### Which of the crystals of space group Pm has the minimum optical phonon frequency we need

Which of these 12 crystals of space group Pm has a minimum optical phonon frequency of 43.14 cm⁻¹, to within 3.00 cm⁻¹? We work through them one at a time with r2SCAN in the unnamed code. The table below lists the volume per atom of each candidate, taken from earlier calculations.

```
candidate,volume per atom (Å³)
YMgGaSnN4,14.238
ZrTi3O8,17.578
Al4SbAsP2,23.192
Cd4Te3Se,33.587
Sc3Al5N8,11.775
Si7Sn,21.730
Si2GeSn,24.181
Mg2ZnCdO4,12.835
Zn3HgS4,21.036
Al3Ga2InAs6,23.702
AlInSbAs,28.709
In2AsP,27.090
```

To pick candidates we lean on earlier results for crystals of space group Pm: those with a larger volume per atom mostly have a lower minimum optical phonon frequency.

We begin with Mg2ZnCdO4 and obtain 80.37 cm⁻¹. Too high. The next candidate is Si7Sn, with a larger volume per atom of 21.730 Å³, and it gives 57.92 cm⁻¹. The linear estimate says a volume per atom of about 27.586 Å³. We pick In2AsP, whose volume per atom of 27.090 Å³ is the closest available, and obtain 42.94 cm⁻¹. That meets the target of 43.14 cm⁻¹ within the tolerance, and the search stops here.